### Data on Al2Ga3InN6 (Cm): biaxial strain in the (001) plane and the resulting minimum direct gap

This section records a search for the biaxial strain in the (001) plane that brings the minimum direct gap of Al2Ga3InN6 (Cm) to 2.12 eV, with a tolerance of 0.01 eV. All runs use PBE in CP2K 2026.2. The structures used had previously been relaxed with LDA. Calculations are available only at the following settings: -3, -1.5, 0, +1.5 and +3 %.

A first calculation at 0 % gives 2.05 eV.

This is too low, and one run does not show which way to move, so a second run is made at +1.5 %. It gives 1.99 eV.

A linear estimate based on the last two runs gives about -1.8 %. Taking the nearest available setting, -1.5 %, the result is 2.09 eV.

A straight line through the last two runs reaches the target at about -2.4 %. The nearest available setting is -3 %, which gives 2.11 eV.

As this falls within the tolerance, the search is complete.